## Finding the share of Br replaced by I at which ZnSnBr6 (single layer) reaches a chosen electron affinity

For ZnSnBr6 (single layer), the question is what share of Br replaced by I gives an electron affinity of 4.986 eV, within 0.010 eV. Runs at different settings were calculated in GPAW with PBEsol. No settings other than 0, 33.3, 66.7 and 100 % can be used in the calculations.

A first run is made at 33.3 %, and it gives 5.040 eV. This is higher than the target. To see which direction helps, a second run is made at 100 %, with a result of 5.222 eV. Following a straight line through the last two points, the target should be reached at about 14 %. At 0 %, the closest setting available, the result is 4.989 eV. This is within the tolerance of the target, so the search ends here.